**A survey of crystals that contain barium in pursuit of a target mean nearest-neighbour distance**

Which of 12 crystals that contain barium has a mean nearest-neighbour distance of 1.8469 Å, within 0.0200 Å? The mean nearest-neighbour distance is calculated with MACE-MPA-0 in MACE, one candidate at a time.

The table below gives the known mean atomic mass of every candidate.

\begin{tabular}{lr}
\hline
candidate & mean atomic mass (u) \\
\hline
BaCoPtAs2 (I-4m2) & 108.24 \\
BaSeO4 (Pnma) & 46.72 \\
BaSr2Sn4PbO12 (P4/mmm) & 59.33 \\
Ba3ZrTi2O9 (Pmm2) & 49.53 \\
Ba2LaNbO6 (P4/mmm) & 60.25 \\
BaZr2PbO6 (I-42m) & 62.30 \\
BaHfS2 (R3m) & 94.99 \\
Ba2YCu3O6 (P4/mmm) & 54.18 \\
Ba2TiNbO6 (P4/mmm) & 51.14 \\
BaSrCd4As4 (P-3m1) & 97.43 \\
Ba4ZrHfPb2O12 (I4/mmm) & 71.27 \\
BaSrPdO3 (Imm2) & 63.23 \\
\hline
\end{tabular}

Among crystals that contain barium, previous calculations indicate that a higher mean atomic mass usually goes with a larger mean nearest-neighbour distance. This trend informs which candidate to examine next.

For Ba2TiNbO6, the first crystal examined, the result is 2.2014 Å. The last result lies above the target, which points to a crystal with a lower mean atomic mass. BaSeO4, at 46.72 u, produces 1.8468 Å. This crystal fulfils the requirement, and no further candidates need to be examined.